## Which of the crystals of space group Cmcm has the wanted minimum direct gap

We now ask which of 11 crystals of space group Cmcm has a minimum direct gap of 5.85 eV, within 0.20 eV. The minimum direct gap is calculated with HSE06@PBE in GPAW, one candidate at a time. We take the crystal structures as relaxed earlier with PBEsol. For every candidate the mean atomic mass is known in advance, as listed below.

```json
[
  {"candidate": "NaBBr4", "mean atomic mass (u)": 58.90},
  {"candidate": "Ag2S", "mean atomic mass (u)": 82.60},
  {"candidate": "NaBH4", "mean atomic mass (u)": 6.31},
  {"candidate": "CaAgPO4", "mean atomic mass (u)": 34.70},
  {"candidate": "Li2SO4", "mean atomic mass (u)": 15.71},
  {"candidate": "ZnGe2O5", "mean atomic mass (u)": 36.33},
  {"candidate": "LiH2IO", "mean atomic mass (u)": 30.37},
  {"candidate": "K2AuAs", "mean atomic mass (u)": 87.52},
  {"candidate": "Al2SnO5", "mean atomic mass (u)": 31.58},
  {"candidate": "NaIO2F2", "mean atomic mass (u)": 36.65},
  {"candidate": "MgHf2O5", "mean atomic mass (u)": 57.66}
]
```

Among crystals of space group Cmcm, a higher mean atomic mass has mostly gone together with a smaller minimum direct gap in earlier results. This helps us decide which candidate to try next.

The calculation for Li2SO4 comes first and gives 8.55 eV. That lies above the target, so we look for a higher mean atomic mass. The choice is MgHf2O5, whose mean atomic mass is 57.66 u, and the result is 6.54 eV. This is too high, so we turn to a crystal with a higher mean atomic mass: NaBBr4, whose mean atomic mass is 58.90 u. It gives 5.77 eV. The result lies within the tolerance, which makes this the crystal sought. No further candidates need to be checked.